AlAs (zinc blende) and the share of Al replaced by B needed for a target volume per atom

At which share of Al replaced by B does the volume per atom of AlAs (zinc blende) reach 23.107 Å³, within 0.500 Å³? Calculations with PBEsol in GPAW answer this. We can compute the crystal only at 0, 25, 50, 75 and 100 %.

We start at 50 % and obtain 18.032 Å³. Too low. To find the direction, we add a run at 0 % and obtain 22.965 Å³. That meets the target of 23.107 Å³ within the tolerance, so no further runs are needed.